Search among 11 crystals that contain selenium for a density of 5.74 g/cm³, within 0.10 g/cm³. Each candidate is calculated separately with PBEsol, using GPAW 26.7.0. For each candidate, the mean atomic mass is already available:

| candidate | mean atomic mass (u) |
|---|---|
| Pb4TeSeS2 (Cmmm) | 137.44 |
| Sc2GeTeSeS2 (Imm2) | 61.89 |
| YNbSe4 (P-4m2) | 82.95 |
| NiCuSe2S2 (P2/m) | 57.38 |
| Cu2GeSe3 (Cc) | 72.77 |
| FePb2TeSe2 (P3m1) | 125.96 |
| ZrHfNbSe6 (P3m1) | 92.94 |
| Cd2SeS (I-42d) | 83.96 |
| Cr3Ag2TeSe6 (P-62m) | 81.10 |
| TiPbSe3 (cubic perovskite) | 98.40 |
| Pb4Te3Se (P4/mmm) | 161.32 |

Earlier results for crystals that contain selenium show that those with a higher mean atomic mass mostly have a higher density. This guides the choice of the next candidate.

The first candidate is Pb4TeSeS2. Its density comes out at 8.08 g/cm³. Since the value exceeds the target, we move to a lower mean atomic mass and take Cr3Ag2TeSe6, whose mean atomic mass is 81.10 u. The result is 7.08 g/cm³. To lower the result, NiCuSe2S2 is taken next, with a lower mean atomic mass of 57.38 u. It gives 5.70 g/cm³. The tolerance is met, and the search ends with this crystal.